## BN (zinc blende): finding the share of B replaced by Al that gives a target maximum zone-centre vibration frequency

At which share of B replaced by Al does the maximum zone-centre vibration frequency of BN (zinc blende) come to 943 cm⁻¹, within 20 cm⁻¹? This is determined here by calculations with LDA, carried out in Quantum ESPRESSO. Runs can be performed at 0, 25, 50, 75 and 100 %, and at no settings in between.

We start at 0 %, where the calculation yields 1165 cm⁻¹. The opening run sat at one end of the available settings, and the value it produced was too high. The remaining candidates all lie on one side, so 50 % comes next. Its result is 952 cm⁻¹. This is within the tolerance of the target, so the search ends here.